### Selection by electron affinity among films with (010) faces

The electron affinity of 12 films with (010) faces is computed candidate by candidate at the PBEsol level in GPAW until a value of 3.90 eV within 0.08 eV is obtained.

Values of the band gap from earlier calculations are given below for all candidates.

| candidate | crystal structure | film | band gap (eV) |
|---|---|---|---|
| SrCaSi(010) | Pnma | 9.8 Å | 0.32 |
| Y2Sc2InN5(010) | Immm | 4.7 Å | 1.03 |
| ZrHfO4(010) | P2_1/m | 6.9 Å | 4.27 |
| MgSnO2(010) | P2_1/m | 7.0 Å | 1.73 |
| Ge3Sn(010) | P2_1/m | 6.2 Å, H-capped | 1.68 |
| KHS(010) | P2_1/m | 12.2 Å | 3.14 |
| GeSnO4(010) | Cmmm | 16.4 Å | 0.85 |
| Sc2TiSiO7(010) | Cm | 4.3 Å | 3.22 |
| Pb5SeS4(010) | Immm | 11.9 Å | 1.00 |
| Li2TiO3(010) | Immm | 5.9 Å | 1.05 |
| Li3AuS2(010) | Ibam | 11.2 Å | 2.06 |
| Si2Ge3C(010) | Cm | 3.6 Å | 0.73 |

For films with (010) faces, it is known from earlier results that the electron affinity is mostly smaller where the band gap is larger. This relation is applied when candidates are chosen.

For Sc2TiSiO7(010), chosen as the starting candidate, the electron affinity is found to be 2.12 eV. As the result is too low, Ge3Sn(010) is calculated next, its band gap of 1.68 eV being smaller. It yields 3.29 eV. Linear estimation based on the last two results indicates a band gap of roughly 0.88 eV. The candidate nearest to this, GeSnO4(010) at 0.85 eV, results in 6.48 eV. A larger band gap is sought next because the value is too high, and Li2TiO3(010), with a band gap of 1.05 eV, gives 3.87 eV. With this value, the target of 3.90 eV is reached, and this crystal was taken as the answer after four runs.